This memo reports a search among 9 crystals with the spinel structure for one with a volume per atom of 24.60 Å³, to within 0.50 Å³. Candidates are calculated one after another with PET-MAD-S 1.6 using UPET 0.3.1.

For guidance, the table gives the already known mean atomic mass of every candidate.

<table>
<tr><th>candidate</th><th>mean atomic mass (u)</th></tr>
<tr><td>MgIn2S4</td><td>54.60</td></tr>
<tr><td>MgSc2Se4</td><td>61.44</td></tr>
<tr><td>MgRh2O4</td><td>42.02</td></tr>
<tr><td>Mg2SiO4</td><td>20.10</td></tr>
<tr><td>In2CdO4</td><td>58.01</td></tr>
<tr><td>In2CuS4</td><td>60.20</td></tr>
<tr><td>Mg2SnO4</td><td>33.05</td></tr>
<tr><td>MgAl2O4</td><td>20.32</td></tr>
<tr><td>Mg2GeO4</td><td>26.46</td></tr>
</table>

As earlier results for crystals with the spinel structure show, a higher mean atomic mass usually means a larger volume per atom. Candidates are chosen with this in mind. Starting with MgAl2O4 gives a volume per atom of 9.41 Å³. Since the result falls short, MgSc2Se4 is chosen for its higher mean atomic mass of 61.44 u. Result: 24.93 Å³. The crystal meets the requirement, so no further candidates are checked. Total: two runs.